For LiLaIn6 (P4/mmm), the question is which share of In replaced by Ga gives a mean nearest-neighbour distance of 2.830 Å, with a tolerance of 0.020 Å. The runs use PBEsol in the unnamed code. Calculations are available only at 0, 8.3, 50, 83.3 and 100 %.

The search begins at 83.3 %, which gives 2.954 Å. That is too high. To find out which way the value moves, a second run is made at 100 %, and it gives 2.839 Å. The result is within the tolerance, and with that the search is complete after two runs.